Target: an in-plane stress of 1.713 GPa ± 0.400 GPa for Y3Si6N11 (P4bm), by adjusting the biaxial strain in the (001) plane. Calculations: MACE-MPA-0, MACE 0.3.16. Settings available for runs: -1, -0.5, +0.5 and +1 %. Intermediate values are not covered.

The search begins at −1 %, with a result of −3.710 GPa. The value so far is too low. Since more stretching needs more tensile stress, the next setting is −0.5 %, which gives −1.827 GPa. From a linear estimate the target lies at about +0.44 %. Running at the nearest setting, +0.5 %, yields 1.746 GPa. This meets the target of 1.713 GPa within tolerance, and the search ends after three runs in total.

The following table gives every run from this page in the order it was made.

```
strain (%)  in-plane stress (GPa)
−1                         −3.710
−0.5                       −1.827
0.5                         1.746
```